**Biaxial strain in the (001) plane as a control on the volume per atom of Pb6Te2SeS3 (P2/m)**

Using PBE in the unnamed plane-wave code, we look for the biaxial strain in the (001) plane that brings the volume per atom of Pb6Te2SeS3 (P2/m) to 31.2 Å³, allowing a tolerance of 0.1 Å³. No settings other than -1.5, 0, +1.5 and +3 % were considered in the runs.

Starting at 0 %, the result is 30.4 Å³. The current value is too low, and the physics offers a clear guide here: stretching a crystal usually gives it more volume. Following this, the search turns to +1.5 %, where the value is 30.8 Å³. The last two runs, joined by a straight line, point to roughly +3.0 %. At +3 %, the closest setting available, the value is 31.2 Å³. That result is close enough to the target, so no further runs are needed. In total the search took three runs.